**Finding the share of In replaced by Al that gives GaIn3Te3Se (Immm) a target lattice parameter a**

At which share of In replaced by Al does the lattice parameter a of GaIn3Te3Se (Immm) come to 5.7555 Å, within 0.0200 Å? Calculations with r2SCAN in VASP answer the question. Runs exist only at the following settings: 0, 33.3, 66.7 and 100 %.

We start at 66.7 % and obtain 5.8439 Å.

Too high, but one run leaves the direction unknown. We therefore run at 100 %, which yields 5.7678 Å.

That matches the target of 5.7555 Å within the tolerance, and the search ends after two runs.